The aim was to find, among 13 crystals of four elements, a crystal with a mean nearest-neighbour distance of 2.731 Å within 0.020 Å. Calculations used rMS-RPBEl in VASP, one candidate after another. Below, the candidates are listed with their known mean atomic mass.

\begin{tabular}{lrr}
\hline
candidate & structure & mean atomic mass (u) \\
\hline
Al2Ag2SeS3 & C2 & 55.6 \\
Zr3Al3Cu2Pd & P-62m & 65.3 \\
AlGa4P4N & R3m & 44.4 \\
TiTaIrMo & F-43m & 129.2 \\
LiCoIrSi & F-43m & 71.5 \\
AlAgSeS & I2\_12\_12\_1 & 61.5 \\
Ga3InBSb5 & R3m & 94.4 \\
Ba2TiTaO6 & Fm-3m & 59.9 \\
Ba2HfTaO6 & Fm-3m & 73.0 \\
TiVIrMo & F-43m & 96.7 \\
TaWMo2N4 & Amm2 & 76.6 \\
Ga3InBBi5 & R3m & 138.0 \\
Ba2BiSbO6 & R-3 & 70.1 \\
\hline
\end{tabular}

Among crystals of four elements, a higher mean atomic mass mostly goes with a larger mean nearest-neighbour distance, according to earlier results. This trend guided the search.

The first calculation, for Ba2TiTaO6, gives 2.203 Å. To raise the result, we chose TiTaIrMo, whose mean atomic mass is higher (129.2 u). This gives 2.728 Å. The result is within the tolerance, so the search ends with this crystal after two runs.